### Crystals that contain barium: search for a given density of states near the Fermi level

Goal: find among 15 crystals that contain barium a crystal whose density of states near the Fermi level is 0.668 states/eV per atom, within 0.020 states/eV per atom. Each candidate was calculated separately with PBE in GPAW. Each candidate's mean atomic mass was available before the search:

```json
[
  {"candidate": "BaHfGe (P4/nmm)", "mean atomic mass (u)": 129.5},
  {"candidate": "BaTiInSi2 (Cmmm)", "mean atomic mass (u)": 71.2},
  {"candidate": "BaNi2SiPb (I4mm)", "mean atomic mass (u)": 98.0},
  {"candidate": "Ba2TiWO6 (P4/mmm)", "mean atomic mass (u)": 60.2},
  {"candidate": "BaTaInSi2 (Cmmm)", "mean atomic mass (u)": 97.9},
  {"candidate": "BaBC7 (Amm2)", "mean atomic mass (u)": 25.8},
  {"candidate": "BaNi2GeSn (I4mm)", "mean atomic mass (u)": 89.2},
  {"candidate": "Ba2NbFeO6 (Amm2)", "mean atomic mass (u)": 51.9},
  {"candidate": "BaZrAl4Au4 (P4mm)", "mean atomic mass (u)": 112.4},
  {"candidate": "Ba2TiVO6 (P4/mmm)", "mean atomic mass (u)": 46.9},
  {"candidate": "Ba2NbBiO6 (P4/mmm)", "mean atomic mass (u)": 67.3},
  {"candidate": "Ba2AlSb (Amm2)", "mean atomic mass (u)": 105.9},
  {"candidate": "Ba2VMoO6 (P4/mmm)", "mean atomic mass (u)": 51.8},
  {"candidate": "BaZn2Ga2 (P4/nmm)", "mean atomic mass (u)": 81.5},
  {"candidate": "BaMoO3 (cubic perovskite)", "mean atomic mass (u)": 56.3}
]
```

We used a trend from earlier results for crystals that contain barium: those with a higher mean atomic mass mostly have a higher density of states near the Fermi level.

The first candidate was Ba2NbBiO6, and its density of states near the Fermi level came out as 0.117 states/eV per atom. The result fell short of the target, so we went to BaHfGe, whose mean atomic mass of 129.5 u is higher. It gave 1.240 states/eV per atom. From a linear estimate through the last two results, the target lay near a mean atomic mass of 97.8 u. Of the candidates left, BaTaInSi2 came closest with 97.9 u. It gave 0.711 states/eV per atom. This was too high, so a crystal with a lower mean atomic mass came next: BaNi2GeSn, whose mean atomic mass is 89.2 u. It gave 0.671 states/eV per atom. It was within the tolerance, so this crystal was the one sought and the search stopped.